## Searching crystals of space group P6/mmm for a given density

Consider 9 crystals of space group P6/mmm. Using RPBE in the unnamed code, we calculate the density candidate by candidate until one reaches 4.4 g/cm³ within 0.2 g/cm³.

Each candidate is listed below together with its mean atomic mass, which is known beforehand.

| candidate | mean atomic mass (u) |
|---|---|
| Ni | 58.7 |
| Y | 88.9 |
| Cd | 112.4 |
| Ga | 69.7 |
| Pt | 195.1 |
| Ca | 40.1 |
| Ti | 47.9 |
| Ge | 72.6 |
| Se | 79.0 |

For crystals of space group P6/mmm, earlier results indicate that mean atomic mass and density mostly rise together: those with a higher mean atomic mass tend to have a higher density. We let this steer the search.

Beginning with Pt, we find 19.8 g/cm³.

We are above the target and therefore move to a lower mean atomic mass. For Ni, at 58.7 u, we find 8.6 g/cm³.

The value lies above the target, so the next candidate should have a lower mean atomic mass. We take Ca, with 40.1 u, and obtain 1.5 g/cm³.

The straight line through the two latest results meets the target at a mean atomic mass of about 47.7 u. Among the remaining crystals Ti, with 47.9 u, is closest, and its result is 4.5 g/cm³.

This crystal is therefore the one we were looking for.